Among 10 crystals of space group Imm2, the aim is to find a crystal with a maximum zone-centre phonon frequency without LO shift of 1330 cm⁻¹, within 20 cm⁻¹. The calculations use MACE-MPA-0+D3(BJ) in MACE 0.3.16 and treat one candidate at a time. The table below collects the mean nearest-neighbour distance of the candidates, as found in earlier calculations.

```
candidate	mean nearest-neighbour distance (Å)
NaNO2	1.573
CdHg4Te4S	2.729
Li2Bi2SO3	2.248
LuGaO3	2.003
ScPb2BiO6	2.129
LaSc3S6	2.529
Al2BSbAs2	2.250
Mo2TeSe3	2.567
LaSc3Se6	2.659
Al2SeS2	2.304
```

Since earlier results for crystals of space group Imm2 show that those with a larger mean nearest-neighbour distance mostly have a lower maximum zone-centre phonon frequency without LO shift, the mean nearest-neighbour distance of each candidate offered a guide to where its maximum zone-centre phonon frequency without LO shift would lie.

Starting with Mo2TeSe3, the calculation gives 331 cm⁻¹. The result lies below the target. The next candidate therefore has a smaller mean nearest-neighbour distance: NaNO2, at 1.573 Å, which gives 1326 cm⁻¹. This crystal is the one that was looked for, and the search ends after two runs.